Locating a wanted Young's modulus among crystals of space group P4/mmm

The aim is to identify, among 14 crystals of space group P4/mmm, one with a Young's modulus of 43 GPa within 9 GPa, and to this end the candidates are calculated one at a time with r2SCAN in the unnamed plane-wave code.

Previous calculations supply the volume per atom of all candidates considered here, which are listed in the following table.

| candidate | volume per atom (Å³) |
|---|---|
| AgIr2W | 15.389 |
| Sr2Ti2O5 | 13.023 |
| YCd4AsO4 | 16.840 |
| AgRh3 | 14.586 |
| BaSrSbCl | 37.179 |
| IrRu | 13.846 |
| Sn2SeS | 25.962 |
| TiAlAg2 | 16.621 |
| Sn3PbSe2S2 | 26.485 |
| Mn4Co3Pt | 12.384 |
| Ba2HfPbO6 | 15.125 |
| In2TeSe | 27.826 |
| Al2CuIr | 13.169 |
| CoNiSn2 | 15.304 |

For crystals of space group P4/mmm, earlier results indicate that a larger volume per atom mostly comes with a lower Young's modulus. This relation is used to direct the search. The first crystal calculated is In2TeSe, which gives 61 GPa. Since this is too high, a crystal with a larger volume per atom is taken next: BaSrSbCl, with a volume per atom of 37.179 Å³, which gives 47 GPa. The search therefore ends with this crystal, which matches the target of 43 GPa after two runs.